Among crystals that contain vanadium, one with the right mean nearest-neighbour distance

Among 11 crystals that contain vanadium, we look for one whose mean nearest-neighbour distance is 2.0531 Å, give or take 0.0200 Å, using PET-OMAD-S in UPET to calculate one candidate after another. We already have the mean atomic mass of each crystal, as listed here.

```
candidate     structure  mean atomic mass (u)
VCu3Se4           P-43m                 69.68
TaNb3VN5             Cm                 58.06
ZrTaV2Ge2          P4mm                 86.55
V2W         cubic Laves                 95.24
VCu3S4            I-42m                 46.23
Ta4NbVN6            P-6                 79.31
TaV4Si3          I4/mcm                 58.62
TiVMoN3            P3m1                 39.46
LaYV2O8           I-4m2                 38.14
V12CdHgGe2         Fm-3                 66.85
VWMo2Si8          I-4m2                 54.28
```

The search is guided by earlier results for crystals that contain vanadium, in which a higher mean atomic mass usually came with a larger mean nearest-neighbour distance.

First up is V12CdHgGe2, which gives 2.3727 Å.

The result is too high. Aiming lower, we pick a candidate with a lower mean atomic mass, namely VCu3S4 with 46.23 u, and obtain 2.2104 Å.

The result lies above the target. We move to a crystal with a lower mean atomic mass, LaYV2O8 (38.14 u), and get 1.8231 Å.

If the last two results are joined by a straight line, the target falls at a mean atomic mass of roughly 42.94 u. Of the remaining crystals, TiVMoN3 (39.46 u) is nearest, and it yields 2.0686 Å.

This crystal meets the target, and the search stops here.